Choosing a crystal with a set elastic constant C44 from a group of crystals that contain gallium

The question was which of 11 crystals that contain gallium would reach an elastic constant C44 of 42.9 GPa, to within 3.0 GPa. To answer it, the elastic constant C44 was calculated for one candidate after another with PET-OMat-S, using UPET 0.3.1. Before the search, the volume per atom of each candidate was collected from earlier calculations:

<table>
<tr><th>candidate</th><th>structure</th><th>volume per atom (Å³)</th></tr>
<tr><td>ScAl2GaN4</td><td>P-42m</td><td>11.907</td></tr>
<tr><td>Al2Ga2In3P7</td><td>R3m</td><td>23.180</td></tr>
<tr><td>GaFeMo</td><td>I4mm</td><td>13.410</td></tr>
<tr><td>Ga2PdPt</td><td>P4/mmm</td><td>15.258</td></tr>
<tr><td>Ta2GaMo</td><td>Heusler</td><td>16.820</td></tr>
<tr><td>Hf6GaSn</td><td>P-6m2</td><td>21.047</td></tr>
<tr><td>GaIn2B2P5</td><td>R3m</td><td>18.935</td></tr>
<tr><td>Sc4GaN5</td><td>I4/m</td><td>11.257</td></tr>
<tr><td>GaAlP2</td><td>P-4m2</td><td>20.873</td></tr>
<tr><td>AlGa6As4P3</td><td>R3m</td><td>22.476</td></tr>
<tr><td>AlGaS3</td><td>R3c</td><td>18.113</td></tr>
</table>

Since earlier results for crystals that contain gallium mostly paired a larger volume per atom with a lower elastic constant C44, this was used to decide which candidate to try. The first calculation was for Ta2GaMo, and the result was 75.1 GPa. The value was too high. The next candidate therefore had a larger volume per atom: GaAlP2, with 20.873 Å³, which gave 61.5 GPa. This was too high, so a crystal with a larger volume per atom was chosen next: Al2Ga2In3P7, whose volume per atom was 23.180 Å³. It gave 33.6 GPa. A linear estimate from the last two results placed the target at a volume per atom of about 22.411 Å³. The nearest candidate left was AlGa6As4P3 (22.476 Å³), which gave 37.4 GPa. This was too low, so a crystal with a smaller volume per atom was chosen next: Hf6GaSn, whose volume per atom was 21.047 Å³. It gave 52.3 GPa. The search was stopped because no untried candidate had a volume per atom between 21.047 Å³ and 22.476 Å³, which was the range where the results and the search rule placed the wanted crystal. The nearest value found was 37.4 GPa, for AlGa6As4P3.